**Which of the crystals of three elements has the wanted band gap**

Which of 10 crystals of three elements has a band gap of 3.8 eV, within 0.2 eV? The band gap is calculated for one candidate at a time with r2SCAN in GPAW 26.7.0. The structures were relaxed with PBEsol before these calculations.

The candidates and their known mean atomic mass are as follows:

| candidate | mean atomic mass (u) |
|---|---|
| Al2SbAs (P3m1) | 62.66 |
| BiFeO3 (R3c) | 62.56 |
| Ti2AlCu (P4mm) | 46.57 |
| ZnWO4 (F-43m) | 52.20 |
| Pb2SeS (R-3m) | 131.36 |
| VCu3S4 (P-43m) | 46.23 |
| K4H3Cl (Pm-3m) | 24.36 |
| ScGaPd2 (Heusler) | 81.88 |
| Ga2InP3 (Cm) | 57.86 |
| SnSiO4 (C222_1) | 35.13 |

The candidates are crystals of three elements. In earlier results for such crystals, a higher mean atomic mass mostly went with a smaller band gap. This rule guides the search. The first candidate is Pb2SeS. Its band gap comes out at 0.5 eV. This is below the target. A candidate with a lower mean atomic mass is needed, and ScGaPd2 (81.88 u) is chosen. It gives 0.0 eV. This is a step away from the target, contrary to the rule of thumb. The mean atomic mass of ScGaPd2 did not predict it well. The search continues. To bring the value up, K4H3Cl is calculated next, with a lower mean atomic mass of 24.36 u. It yields 3.8 eV. This meets the target. K4H3Cl has 3.8 eV, against 3.8 eV.